The target is a band gap of 0.882 eV, within 0.080 eV. There are 8 crystals of space group P-42m that contain nitrogen to choose from. Each is calculated in turn with r2SCAN in VASP 6.6.1.

We start from known values of the volume per atom. Earlier calculations give them for all candidates, as listed below.

```
candidate  volume per atom (Å³)
ScAl2GaN4                11.654
Sc2GaInN4                13.991
YAl2GaN4                 12.434
AlIn7N8                  14.882
GaInB2N4                  9.252
Al2GaInN4                11.843
Y2GaInN4                 15.742
Al4SbAsN2                16.583
```

For crystals of space group P-42m that contain nitrogen, earlier results link the volume per atom and the band gap. A larger volume per atom mostly means a smaller band gap. The choice of candidates follows this rule.

First, ScAl2GaN4 is calculated. The result is 3.470 eV. Since the value is too high, we move to a larger volume per atom. The candidate is Y2GaInN4 (15.742 Å³), which gives 0.841 eV. This crystal is the one we looked for. The search ends here.